# Matching a wanted minimum direct gap within crystals that contain arsenic

We search 12 crystals that contain arsenic for a minimum direct gap of 3.67 eV, within 0.10 eV, calculating one candidate after another with PBE0 in VASP 6.6.1. The atoms sit where a prior PBEsol relaxation put them. This table gives the known mean atomic mass for every candidate.

| candidate | structure | mean atomic mass (u) |
|---|---|---|
| Ga2AsP | R3m | 61.34 |
| InAs | wurtzite | 94.87 |
| Al2Ga3Sb4As | Imm2 | 82.51 |
| AlIn2AsP2 | Cm | 65.58 |
| Al2AsP | R3m | 39.96 |
| Mg3ZnSi4As8 | P1 | 53.13 |
| In4SbAs3 | P3m1 | 100.73 |
| Cd2As2O7 | C2/m | 44.24 |
| Ga6SbAsP4 | Cm | 61.58 |
| In2AsP | R3m | 83.88 |
| Ca2As2O7 | C2/m | 31.09 |
| Al5InAs6 | P3m1 | 58.27 |

The choice follows a trend seen for crystals that contain arsenic. Earlier results show that a higher mean atomic mass mostly comes with a smaller minimum direct gap.

For Ca2As2O7, the first candidate, the minimum direct gap is 6.13 eV.

That is too high, so the next pick has a higher mean atomic mass: AlIn2AsP2, at 65.58 u. It gives 2.48 eV.

The linear estimate from the last two results is a mean atomic mass of about 54.34 u. Of those left, Mg3ZnSi4As8 is nearest at 53.13 u: 2.58 eV.

Since that is too low, we choose Al2AsP, with a lower mean atomic mass of 39.96 u, and obtain 3.66 eV.

Al2AsP meets the target with 3.66 eV, after four runs.